The aim was to find the share of V replaced by Nb at which HfV3O8 (Pmmm) attained a lattice parameter b of 6.67 Å within 0.02 Å. Calculations were performed with PBEsol in SIESTA 5.4.2. Only the settings 0, 33.3, 66.7 and 100 % were available for the calculations.

A first calculation was performed at 100 % and yielded 6.86 Å. An extreme setting was used first, and its result was too high. This left settings on one side only. Of these, 66.7 % was calculated next, with a result of 6.67 Å. The target of 6.67 Å was thus met within the tolerance, and no further runs were made.